A search for a wanted density among crystals that contain sulfur

We search 14 crystals that contain sulfur for one with a density of 8.31 g/cm³. A deviation of up to 0.10 g/cm³ is accepted. Each candidate is calculated in turn with PBE+D3(BJ) in VASP. For every candidate, the mean atomic mass is known beforehand. The following table gives it.

\begin{tabular}{lrr}
\hline
candidate & structure & mean atomic mass (u) \\
\hline
Pt4Te3Se4S & Cm & 125.9 \\
Mo2TeSeS2 & P3m1 & 77.1 \\
NbMoSeS3 & P-6m2 & 60.7 \\
PtSnS4 & P3m1 & 73.7 \\
HfReSe2S2 & P3m1 & 97.8 \\
HfSO & P-4m2 & 75.5 \\
GaTlSeS & R3m & 96.3 \\
Ti2Ta2Se3S5 & Pm & 71.2 \\
Sb4Se3S3 & P2\_1/m & 82.0 \\
TiVW2S8 & Pmm2 & 60.2 \\
TiTaTe2S2 & C2/m & 91.4 \\
ZrWSe2S2 & Pm & 82.9 \\
Zr2WMoS8 & P3m1 & 59.9 \\
BiSbS2Br2 & Pmn2\_1 & 92.4 \\
\hline
\end{tabular}

We use a rule from earlier results for crystals that contain sulfur. In these crystals, the density mostly rises with the mean atomic mass. So a higher mean atomic mass points to a higher density.

The search begins with ZrWSe2S2, which gives 6.66 g/cm³. The value lies below the target. So the next candidate should have a higher mean atomic mass. We take HfReSe2S2, whose mean atomic mass is 97.8 u. The result is 7.92 g/cm³. Since the result is too low, the next candidate has a higher mean atomic mass. It is Pt4Te3Se4S, whose mean atomic mass is 125.9 u. The calculation gives 9.84 g/cm³. This search did not find a suitable crystal. For the target of 8.31 g/cm³, the wanted mean atomic mass should lie between 97.8 u and 125.9 u. This range follows from the results so far and from the rule used in the search. No candidate still to be tried falls in it. The closest result in three runs was 7.92 g/cm³, found for HfReSe2S2.